One at a time, 15 crystals that contain magnesium are examined with r2SCAN in VASP to find a crystal whose effective electron mass comes to 0.550 mₑ, within 0.020 mₑ. Previous calculations have established the minimum direct gap of all the candidates, which are summarised in the table below.

| candidate | structure | minimum direct gap (eV) |
|---|---|---|
| Mg2Ge | antifluorite | 1.686 |
| Mg2TeSe | R3m | 2.366 |
| NaMgGaO3 | C2/c | 3.045 |
| Mg4ZrSnO8 | P2/m | 4.280 |
| RbKMg2F6 | Fm-3m | 8.327 |
| MgSnS3 | Cm | 1.369 |
| MgPb2Te2Se | I4/mmm | 1.414 |
| MgAlGaO4 | R3m | 3.680 |
| Mg4Te2SeS | P3m1 | 2.316 |
| MgZnHgS3 | P3m1 | 1.281 |
| MgPb2S3 | Immm | 1.631 |
| MgZnCdO3 | Cm | 1.245 |
| MgSnO2 | P2_1/m | 2.713 |
| MgInBr3 | Pnma | 2.640 |
| MgCdHg2Se4 | Pmm2 | 0.575 |

Among crystals that contain magnesium, previous calculations indicate that a larger minimum direct gap usually goes with a larger effective electron mass. This trend informs which candidate to examine next. Beginning with MgSnO2, the effective electron mass is found to be 0.626 mₑ. With the value above the target, Mg4Te2SeS is chosen for its smaller minimum direct gap of 2.316 eV. Its result is 0.242 mₑ. The last result lies below the target, which points to a crystal with a larger minimum direct gap. MgInBr3, at 2.640 eV, produces 0.543 mₑ. With this value close to 0.550 mₑ, the search has found its crystal after three runs.